We look for the number of layers that brings the minimum direct gap of BP (Fmm2) to 0.843 eV (tolerance 0.020 eV), calculating with LDA in SIESTA. Only a fixed set of settings can be run here: 1, 2, 3 and 5 layers.

At 5 layers, the result is 0.522 eV. We started at the end of the range, and the result came out too low. That leaves settings on one side only. Next is 2 layers, which gives 0.643 eV.

The last step helped but fell short, so we go on to 1 layer, which gives 0.854 eV. That is within the tolerance, so the search stops here.

Here are the runs from this text, listed in order.

| layers | minimum direct gap (eV) |
|---|---|
| 5 | 0.522 |
| 2 | 0.643 |
| 1 | 0.854 |